For BaZrO3 (cubic perovskite), we look for the biaxial strain in the (110) plane that brings the density to 5.816 g/cm³, to within 0.008 g/cm³, using CHGNet 0.3.0 calculations in the chgnet package. The available settings are limited to 0, +0.8, +1.6 and +2.4 %.

First up is 0 %, giving 5.963 g/cm³. +1.6 % comes next, because the value is too high and stretching a crystal usually lowers its density. This run gives 5.861 g/cm³. The last two runs, joined by a straight line, suggest about +2.31 %. At +2.4 %, the nearest setting on offer, the result is 5.811 g/cm³. Close enough to 5.816 g/cm³, so no further runs are needed.